Finding the biaxial strain in the (010) plane that gives ZrTiO4 (C2/m) the desired volume per atom

At which biaxial strain in the (010) plane does the volume per atom of ZrTiO4 (C2/m) come to 13.463 Å³, within 0.020 Å³? The question was answered with PBEsol calculations carried out in the unnamed plane-wave code. Runs are available at -0.75, 0, +0.75 and +1.5 % and at no other settings, which means the setting in question can only be one of these.

The initial run is made at 0 % and gives 13.228 Å³. It is known that stretching a crystal usually gives it more volume. With the current value too low, this pointed the search toward +0.75 %, and the run there gave 13.349 Å³. A straight line through the last two runs reaches the target at about +1.46 %, so the nearest available setting, +1.5 %, is taken next and gives 13.470 Å³. That is close enough to 13.463 Å³ to fall within the tolerance, and no further runs were needed.